**Screening of crystals of space group P-3m1 for a chosen volume per atom**

The task was to identify, among 10 crystals of space group P-3m1, a crystal with a volume per atom of 8.5 Å³ ± 0.5 Å³. I calculated candidates one by one using SevenNet-0 in SevenNet 0.13.0.

The candidates and their known mean atomic mass are as follows.

```
candidate   mean atomic mass (u)
BaCd2P2                       85
LuF3                          58
AlAu2PbO4                     87
Li2CoNiO4                     24
CaMg2Sb2                      66
Y2SO2                         48
SrLa2Hf3O9                    70
Sr3Hf2PbO9                    65
AgAu5Sn6                     150
NaLiGe4O6                     35
```

Among crystals of space group P-3m1, earlier results indicate that a higher mean atomic mass usually comes with a larger volume per atom. This tells me which candidate to try.

1. I started with AgAu5Sn6 and obtained 23.9 Å³.
2. The result is above the target. Next came SrLa2Hf3O9, with a lower mean atomic mass of 70 u, which gave 14.2 Å³.
3. To bring the value down, I picked NaLiGe4O6, with a lower mean atomic mass (35 u), and got 13.0 Å³.
4. Since the value exceeds the target, I took Li2CoNiO4, whose mean atomic mass is lower at 24 u. The result was 8.8 Å³.

This crystal is the one I was looking for.